At which biaxial strain in the (0001) plane does the elastic constant C11 of ZnO (wurtzite) reach 200.0 GPa, within 0.6 GPa? I answer this with PBEsol calculations in Quantum ESPRESSO 7.5. Runs were possible only at 0, +1.2, +2.4 and +3.6 %, so the answer is limited to these settings.

At +2.4 %, the first result is 196.2 GPa. As the value is too low and one run leaves the direction open, my second run is at +3.6 %, with 191.1 GPa. Drawing a straight line through the last two results, I expect the target at about +1.5 %. At +1.2 %, the nearest setting, I get 200.2 GPa. That is close enough to the target of 200.0 GPa, and the search ends here.